Locating the wanted density among crystals that contain phosphorus

Among 12 crystals that contain phosphorus, the workflow seeks one with a density within 0.10 g/cm³ of 5.91 g/cm³, calculating the density with r2SCAN+SOC in the unnamed code for one candidate at a time.

The mean atomic mass is available for all candidates beforehand:

| candidate | mean atomic mass (u) |
|---|---|
| In2PN (R3m) | 68.7 |
| Al5InP6 (C222) | 36.3 |
| ZnAlPSe (R3m) | 50.6 |
| Ti2V2Si4As3P (I4mm) | 47.1 |
| Ga3SbAsP (P3m1) | 72.8 |
| Sr4Sn2BiSbP4 (I4mm) | 86.9 |
| BaAgP (P6_3/mmc) | 92.1 |
| B2PN (P3m1) | 16.7 |
| AlIn3PN3 (P3m1) | 55.6 |
| ZrZn4As2P2 (P4/mmm) | 62.7 |
| W2P3 (P-6m2) | 92.1 |
| ZnInPTe (R3m) | 84.7 |

Within crystals that contain phosphorus, candidates with a higher mean atomic mass have mostly shown a higher density in earlier results, which directs the selection.

Starting with In2PN, the result is 5.60 g/cm³. Too low. A candidate with a higher mean atomic mass is next, Ga3SbAsP (72.8 u), which gives 5.07 g/cm³. For Ga3SbAsP, the result moved the wrong way despite its mean atomic mass, so the rule of thumb is not exact. The search goes on. To raise the result, ZnInPTe is tried, with a higher mean atomic mass of 84.7 u. It gives 5.19 g/cm³. The result lies below the target, so the search moves to a higher mean atomic mass. BaAgP, at 92.1 u, gives 5.85 g/cm³. With this crystal the target 5.91 g/cm³ is met, and the search ends after four runs.